So we have 8 crystals of the NiAs type that contain beryllium to pick from. Target density: 1.745 g/cm³, tolerance 0.200 g/cm³. Calculations are PBE in VASP 6.6.1, one crystal at a time. What we know going in is the mean atomic mass of every candidate:

| candidate | mean atomic mass (u) |
|---|---|
| BeAl | 18 |
| LiBe | 8 |
| BeH | 5 |
| BeS | 21 |
| DyBe | 86 |
| BeTe | 68 |
| ErBe | 88 |
| BeMo | 52 |

We look at earlier results for crystals of the NiAs type that contain beryllium. Those with a higher mean atomic mass mostly show a higher density. So we choose with that in mind. The first run is BeTe, and it gives 5.877 g/cm³. That's above the target. We go for a lower mean atomic mass: BeAl, with 18 u. Result: 2.254 g/cm³. The straight line through the last two results hits the target near 11 u in mean atomic mass. Of the crystals left, LiBe is nearest, with 8 u. It comes out at 1.285 g/cm³. So the search ends without a match. From what we have seen, and from the rule we used, the right crystal would have its mean atomic mass between 8 u and 18 u. No remaining candidate has that. The closest was LiBe, with 1.285 g/cm³.